### The electron affinity of films that contain arsenic: a targeted search

The aim is to find, among 9 films that contain arsenic, a crystal whose electron affinity is 3.17 eV to within 0.07 eV. Candidates were calculated one after another using PBE in GPAW 26.7.0. Earlier calculations provide the mean nearest-neighbour distance for every candidate, as given in the following table.

| candidate | crystal structure | film | mean nearest-neighbour distance (Å) |
|---|---|---|---|
| Sr3Ca6BiAs2P3(110) | – | 9 Å, As at the surface | 2.893 |
| AlInAsP(11-20) | P3m1 | 10.3 Å | 2.456 |
| GaInSbAs(11-20) | R3m | 4.4 Å | 2.551 |
| Li3As(110) | Fm-3m | 6.5 Å | 2.541 |
| Al4SbAsP2(010) | Cm | 6.1 Å | 2.414 |
| HgAs2O6(11-20) | P-31m | 7.4 Å | 1.843 |
| In2SbAs(100) | Pmn2_1 | 6.8 Å | 2.717 |
| Al2AsP(11-20) | P3m1 | 11.9 Å | 2.385 |
| BaCd2As2(10-11) | P-3m1 | 10.6 Å | 2.834 |

Among films that contain arsenic, a larger mean nearest-neighbour distance has in earlier results mostly gone together with a smaller electron affinity, and the search makes use of this. The value obtained for Li3As(110), the starting candidate, is 3.43 eV. To lower the result, a candidate with a larger mean nearest-neighbour distance is needed. In2SbAs(100), at 2.717 Å, gives 4.32 eV. Against the rule of thumb, In2SbAs(100) takes the result further from the target. This indicates that the mean nearest-neighbour distance does not account for everything, and the search is continued. To lower the result, a candidate with a larger mean nearest-neighbour distance is needed. Sr3Ca6BiAs2P3(110), at 2.893 Å, gives 3.22 eV. Since the value is within the tolerance, this crystal is identified as the one sought, and no further candidates need to be examined.